**Finding among crystals with the zinc-blende structure a crystal with a target maximum zone-centre phonon frequency without LO shift**

The exercise asked which of 9 crystals with the zinc-blende structure had a maximum zone-centre phonon frequency without LO shift of 541 cm⁻¹, within 10 cm⁻¹. The maximum zone-centre phonon frequency without LO shift was calculated with vdW-DF-C09 in SIESTA 5.4.2, one candidate at a time. From earlier calculations, the volume per atom was available for all candidates, as shown here.

\begin{tabular}{lr}
\hline
candidate & volume per atom (Å³) \\
\hline
GaN & 11.58 \\
GaP & 20.73 \\
AlSb & 29.78 \\
GaSb & 29.34 \\
AlN & 10.62 \\
CdSe & 28.82 \\
GaBi & 32.60 \\
GaAs & 23.26 \\
AlAs & 23.27 \\
\hline
\end{tabular}

Earlier data on crystals with the zinc-blende structure showed a larger volume per atom mostly paired with a lower maximum zone-centre phonon frequency without LO shift. The next candidate was chosen with this in mind.

1. For the first candidate, GaP, the calculation gave 357 cm⁻¹.
2. The value lay below the target, so the search moved to a smaller volume per atom. For GaN, with 11.58 Å³, the calculation gave 541 cm⁻¹.

The value was close enough to 541 cm⁻¹, and the search stopped with this crystal.